### Finding the share of Zr replaced by Hf that gives ZrSiS (P4/nmm) a chosen lattice parameter c

Our target is a lattice parameter c of 8.1187 Å for ZrSiS (P4/nmm), with a tolerance of 0.0040 Å. The setting we vary is the share of Zr replaced by Hf, and each run uses PBE in the unnamed code. The workflow can run calculations only at 0, 25, 50, 75 and 100 %.

At 100 %, the first calculation gives 8.1000 Å. The first run used the setting at one end of the available range, and its result was too low. That leaves only the settings on one side, so the workflow moves on to 50 %, which gives 8.1371 Å. A linear estimate based on the last two runs points to about 75 %. At 75 %, the closest setting available, we obtain 8.1206 Å. Since this is close enough to 8.1187 Å, within the tolerance, no further runs are needed. The search took three runs in total.